### The strain normal to the plane of Fe3Co7 (Amm2) as a function of biaxial strain in the (001) plane

At what biaxial strain in the (001) plane does the strain normal to the plane of Fe3Co7 (Amm2) reach 1.076 % within 0.100 %? Runs with PBEsol in VASP settle this. Calculations are available only at -2, -1, +1 and +2 %, so the answer must be chosen from these settings.

A first calculation at -1 % yields 0.854 %. The value so far is too low. Since a crystal that is stretched in a plane usually gets thinner across it, the next run uses -2 %, which gives 1.389 %. The search ends without a match. Neighbouring settings -2 % and -1 % give results on either side of 1.076 %, neither within the tolerance. Of the two, -1 % comes closest with 0.854 %. Interpolating linearly between them gives about -1.4 % for the target.